**Selecting a crystal by volume per atom from crystals that contain platinum**

This section looks among 17 crystals that contain platinum for one whose volume per atom lies within 0.60 Å³ of 18.61 Å³. Each candidate was calculated in turn with r2SCAN in VASP. Below, each candidate is listed with its mean atomic mass, which is already known.

```json
[
  {"candidate": "ZnPt (P4/mmm)", "mean atomic mass (u)": 130.2},
  {"candidate": "FePt (P4/mmm)", "mean atomic mass (u)": 125.5},
  {"candidate": "VPtO2 (R-3m)", "mean atomic mass (u)": 69.5},
  {"candidate": "ZrPt3 (Cu3Au type)", "mean atomic mass (u)": 169.1},
  {"candidate": "FePt (CsCl type)", "mean atomic mass (u)": 125.5},
  {"candidate": "Ti3Pt5 (I4/mmm)", "mean atomic mass (u)": 139.9},
  {"candidate": "Pt3AlC (Pm-3m)", "mean atomic mass (u)": 124.8},
  {"candidate": "Pt2SiAs2 (I4/mmm)", "mean atomic mass (u)": 113.6},
  {"candidate": "PtB (rock salt)", "mean atomic mass (u)": 102.9},
  {"candidate": "BaCd4Pt2 (P4_2/mnm)", "mean atomic mass (u)": 139.6},
  {"candidate": "Ti3Pt5 (R-3m)", "mean atomic mass (u)": 139.9},
  {"candidate": "PtTe2 (CdI2 type)", "mean atomic mass (u)": 150.1},
  {"candidate": "PtBr (P4/mmm)", "mean atomic mass (u)": 137.5},
  {"candidate": "Pt3Pb (Cu3Au type)", "mean atomic mass (u)": 198.1},
  {"candidate": "PtSn2 (fluorite)", "mean atomic mass (u)": 144.2},
  {"candidate": "PtTe (zinc blende)", "mean atomic mass (u)": 161.3},
  {"candidate": "TiPt3 (Cu3Au type)", "mean atomic mass (u)": 158.3}
]
```

In earlier results for crystals that contain platinum, those with a higher mean atomic mass mostly had a larger volume per atom. I relied on this when choosing the next candidate.

1. A first calculation for FePt (P4/mmm) gave 13.92 Å³.
2. The value was too low. PtTe2 has a higher mean atomic mass (150.1 u) and gave 25.80 Å³.
3. I estimated the required mean atomic mass at about 135.2 u with a straight line through the last two points. PtBr, at 137.5 u, was the closest match left and gave 18.91 Å³.

Its value matches the target of 18.61 Å³ within the tolerance, so this is the crystal I was looking for.